# Which biaxial strain in the (0001) plane gives Ti2CN (R-3m) the volume per atom we want

At what biaxial strain in the (0001) plane does Ti2CN (R-3m) reach a volume per atom of 9.696 Å³, to within 0.010 Å³? I run GFN1-xTB calculations in tblite 0.8.0 to answer that. I can run the calculations at 0, +0.75, +1.5 and +2.25 % and at no other settings.

The first run, at +0.75 %, gives 9.604 Å³. At this point the result is too low, and stretching a crystal usually gives it more volume. That points to +2.25 %, and the run there gives 9.777 Å³. The linear estimate from the last two runs puts the target at about +1.55 %. At +1.5 %, the closest setting I can use, the value is 9.690 Å³. It falls within the tolerance, which ends the search after three runs.

The table below lists all the runs I describe above, in the order I ran them.

```
strain (%)  volume per atom (Å³)
0.75                       9.604
2.25                       9.777
1.5                        9.690
```